# How a crystal with a target effective electron mass is picked out from crystals of three elements

The task is to find which of 12 crystals of three elements has an effective electron mass of 0.47 mₑ, within 0.02 mₑ. For this, the effective electron mass of one candidate after another is calculated with PBE, using CP2K. For each candidate, the minimum direct gap has been calculated before. The values are as follows.

| candidate | structure | minimum direct gap (eV) |
|---|---|---|
| Zr3HfS8 | I-42m | 1.142 |
| LaLuF6 | P2/m | 6.902 |
| Y3AlO6 | R3 | 4.712 |
| Hf2GeO6 | P-3m1 | 2.273 |
| AlB6Sb7 | R3 | 1.710 |
| Ti2GeO6 | C2 | 3.721 |
| Al2SnO5 | P-1 | 2.449 |
| Zn5TeS4 | I-4m2 | 1.042 |
| ZrHfO4 | P-4m2 | 4.389 |
| Na5ICl4 | P4/mmm | 2.840 |
| LuGaO3 | R32 | 2.832 |
| GaBiO3 | R-3c | 2.295 |

The choice of candidates can be guided by earlier results for crystals of three elements. In those, the effective electron mass was mostly larger when the minimum direct gap was larger.

The calculation is first made for Zn5TeS4, giving 0.14 mₑ.

This result is too low, so a crystal with a larger minimum direct gap is chosen next: Hf2GeO6, whose minimum direct gap is 2.273 eV. It gives 0.79 mₑ.

The next candidate is chosen with a straight line through the last two results, which meets the target at a minimum direct gap of about 1.667 eV. This is closest to AlB6Sb7 (1.710 eV), which gives 0.34 mₑ.

The search ends without a match. From the results obtained so far and the rule used to guide the search, the wanted crystal is expected to have a minimum direct gap between 1.710 eV and 2.273 eV, but none of the untried candidates falls in that range. The closest result, 0.34 mₑ, was obtained for AlB6Sb7.